We look for a crystal among 9 crystals of space group I-42m that contain tellurium whose density of states near the Fermi level is 0.64 states/eV per atom, to within 0.02 states/eV per atom. Each candidate is calculated in turn with r2SCAN, using the unnamed code.

Previous calculations have established the mean nearest-neighbour distance of each candidate. These values are collected here.

```
candidate   mean nearest-neighbour distance (Å)
CdAu2GeTe4                                 2.70
Ga2TlCuTe4                                 2.69
ZnAu2SnTe4                                 2.71
CdAu2SnTe4                                 2.76
Cu3SbTe4                                   2.60
Ga2InCuTe4                                 2.68
AlCu2AgTe4                                 2.59
Cu2HgPbTe4                                 2.66
AlNi2AgTe4                                 2.53
```

For crystals of space group I-42m that contain tellurium, previous results indicate that the density of states near the Fermi level is mostly lower where the mean nearest-neighbour distance is larger. This trend is used to choose candidates.

Starting with Cu3SbTe4, we obtain a density of states near the Fermi level of 0.30 states/eV per atom.

This is too low, so a crystal with a smaller mean nearest-neighbour distance is next: AlNi2AgTe4, whose mean nearest-neighbour distance is 2.53 Å. It gives 0.67 states/eV per atom.

That is above the target, so we choose AlCu2AgTe4, whose mean nearest-neighbour distance of 2.59 Å is larger. It gives 0.64 states/eV per atom.

It matches the target of 0.64 states/eV per atom within the tolerance, and the search stops after three runs.